Among 14 crystals that contain iodine, the search looks for one with a density of states near the Fermi level of 0.77 states/eV per atom (within 0.03 states/eV per atom). Each candidate is calculated separately with PBE+D3(BJ) in the unnamed code.

The following table collects the mean nearest-neighbour distance of the candidates, as found in earlier calculations.

```
candidate     structure  mean nearest-neighbour distance (Å)
CdSnSbI            Pmmn                                 3.07
WPI              P6_3mc                                 2.55
AlAuI4             R-3m                                 2.90
TaMoI2N2          P-6m2                                 2.46
BiI           rock salt                                 3.32
MoPI             P6_3mc                                 2.55
NbPI              P-6m2                                 2.66
Hg2AsI              R3m                                 2.69
ScVI6             P-31m                                 2.78
As4P3I3              Cm                                 2.47
Ti2AlPd3I2        I-4m2                                 2.73
BiI         zinc blende                                 3.22
NaInI4             P3m1                                 3.09
AlPd5I2          I4/mmm                                 2.70
```

The choice of candidates is guided by earlier results for crystals that contain iodine. In these, a larger mean nearest-neighbour distance has mostly come with a higher density of states near the Fermi level. For the first candidate, As4P3I3, the calculation gives 0.34 states/eV per atom. Too low, so the next choice is AlAuI4, whose mean nearest-neighbour distance is larger (2.90 Å). The result is 0.91 states/eV per atom. Drawing a straight line through the last two points gives a mean nearest-neighbour distance of roughly 2.79 Å for the target, and the nearest remaining candidate, ScVI6 (2.78 Å), yields 0.77 states/eV per atom. This is the crystal that was looked for, found after three runs.